## Screening crystals that contain cobalt by maximum zone-centre phonon frequency without LO shift

The runs below search 15 crystals that contain cobalt for one with a maximum zone-centre phonon frequency without LO shift of 332.15 cm⁻¹, within 10.00 cm⁻¹. Candidates are taken in turn, and each is calculated with HSE06 in the unnamed code. Values of the bulk modulus for all candidates, taken from earlier calculations, appear in the following table.

| candidate | bulk modulus (GPa) |
|---|---|
| TiCo2Si2 (I4/mmm) | 205.4 |
| Al3Co (P6_3/mmc) | 142.8 |
| In4CoPd (P4/mmm) | 91.3 |
| Al3Co2 (P-3m1) | 155.9 |
| AlCo2Ge2 (P-3m1) | 156.0 |
| NbAl5Co4 (P4/mmm) | 190.6 |
| Al2Co (antifluorite) | 128.4 |
| Al4CoNi2Rh (Pmmm) | 187.3 |
| Al4Co2RhRu (I4/mmm) | 210.7 |
| CoAg3 (Cu3Au type) | 95.6 |
| Al4GaCo5 (P4/mmm) | 204.9 |
| FeCo2Pb (Heusler) | 105.1 |
| CoPtSi (half-Heusler) | 224.2 |
| Al4CoNi2Cu (Pmmm) | 163.9 |
| AlGa2Co2 (P-3m1) | 157.2 |

The choice of candidates followed a trend seen in earlier results for crystals that contain cobalt, where a higher bulk modulus mostly comes with a higher maximum zone-centre phonon frequency without LO shift.

The search starts with AlCo2Ge2, whose maximum zone-centre phonon frequency without LO shift comes out at 357.75 cm⁻¹. The result is too high. A crystal with a lower bulk modulus is chosen next, namely Al3Co2, with 155.9 GPa, and the calculation gives 384.47 cm⁻¹. Contrary to the rule of thumb, Al3Co2 took the value further from the target. The bulk modulus evidently does not decide the outcome by itself, and the search goes on. Since the value lies above the target, the search moves to a lower bulk modulus and takes Al2Co (128.4 GPa), which yields 333.85 cm⁻¹. This crystal is therefore the one the search was looking for, found after three runs.